This search finds the biaxial strain in the (001) plane for which the volume per atom of CoNiPd2Ge4 (Pm) equals 14.17 Å³ within 0.01 Å³. Calculations: PBEsol, VASP 6.6.1. Calculations exist for -1.5, -1, -0.5 and 0 % and for no other settings.

The first run, at 0 %, gives 14.36 Å³.

The current value is too high, and stretching a crystal usually gives it more volume. We therefore try -0.5 % and get 14.30 Å³.

The linear estimate is about -1.58 %. We use -1.5 %, the nearest setting, and obtain 14.17 Å³.

This lies within the tolerance of the target. The search took three runs.